## Selection from crystals that contain iron for a given net spin moment per atom

11 crystals that contain iron are candidates. Target net spin moment per atom: 0.701 μB, within 0.050 μB. Each is calculated in turn with PBEsol in Quantum ESPRESSO 7.5. Earlier calculations give the density of states near the Fermi level of each candidate:

\begin{tabular}{lr}
\hline
candidate & DOS within 0.2 eV of the Fermi level (states/eV per atom) \\
\hline
FeCoNi2B2 (Fmm2) & 0.91 \\
FeCo2Pd (P4/mmm) & 0.91 \\
Mn2Fe2N (Cmmm) & 1.18 \\
MnFe3Co2 (P4/mmm) & 0.89 \\
FeNi3 (Pmmn) & 0.86 \\
SrFeO3 (cubic perovskite) & 0.21 \\
Fe2PdRu (P4/mmm) & 1.52 \\
FePdB2 (Amm2) & 0.41 \\
BaLaFe2O6 (Fm-3m) & 0.32 \\
SrFeCuO3 (Amm2) & 0.33 \\
Li2FeO2 (P-3m1) & 0.34 \\
\hline
\end{tabular}

For crystals that contain iron, earlier results link a higher density of states near the Fermi level mostly to a larger net spin moment per atom, which guides the next choice.

1. Beginning with FeCo2Pd, the result is 1.632 μB.
2. To bring the result down, SrFeO3 was tried, having a lower density of states near the Fermi level of 0.21 states/eV per atom. It gives 0.692 μB.

This crystal lies within tolerance of the target, and the search is complete.